# The surface energy of films with (010) faces that contain sulfur: finding a suitable crystal

In this exercise, the surface energy of 9 films with (010) faces that contain sulfur is calculated candidate by candidate with PET-OMAD-S in UPET 0.3.1, until one is found at 0.347 J/m² within 0.030 J/m².

The table below lists the mean nearest-neighbour distance of the candidates, as obtained in earlier calculations.

| candidate | crystal structure | film | mean nearest-neighbour distance (Å) |
|---|---|---|---|
| Pb4Te2SeS(010) | C2/m | 4.4 Å | 2.83 |
| Nb2S5(010) | Pmmn | 15.1 Å | 2.27 |
| Ga4CdBi4S(010) | R3m | 6.6 Å | 2.62 |
| PbSnS2(010) | Amm2 | 8.1 Å | 2.62 |
| Zn2SeS(010) | Cm | 7.8 Å | 2.30 |
| Cd3TeSeS(010) | Imm2 | 8.8 Å | 2.57 |
| Li3AuS2(010) | Ibam | 11.2 Å | 2.36 |
| HfTiS4(010) | Pc | 18.6 Å | 2.40 |
| FeSbS(010) | P2_1/c | 8.8 Å | 2.25 |

Since earlier results for films with (010) faces that contain sulfur show that a larger mean nearest-neighbour distance mostly accompanies a lower surface energy, we let the mean nearest-neighbour distance guide the choice.

For FeSbS(010), the first candidate, the surface energy is found to be 1.013 J/m². The result exceeds the target. We therefore turn to Ga4CdBi4S(010), whose mean nearest-neighbour distance is larger at 2.62 Å, and obtain 0.335 J/m². For Ga4CdBi4S(010) we obtain 0.335 J/m², which satisfies the condition. This concludes the search after two runs.